**Setting the strain along [0001] under uniaxial stress to reach a chosen c-axis Drude plasma energy in Cd (hcp)**

This section looks at the c-axis Drude plasma energy of Cd (hcp). We look for the strain along [0001] under uniaxial stress where it equals 8.636 eV, within 0.010 eV. All runs use PBEsol in SIESTA 5.4.2. Only the following settings are possible for the runs: -0.8, 0, +0.8 and +1.6 %.

The first run is at 0 %. It gives 8.854 eV. The value is too high. With only one run, we do not know which direction helps. We try +1.6 % next and get 8.631 eV. This is within the tolerance, and the search is finished. To reach exactly 8.636 eV, interpolation between the runs suggests a setting of about +1.564 %.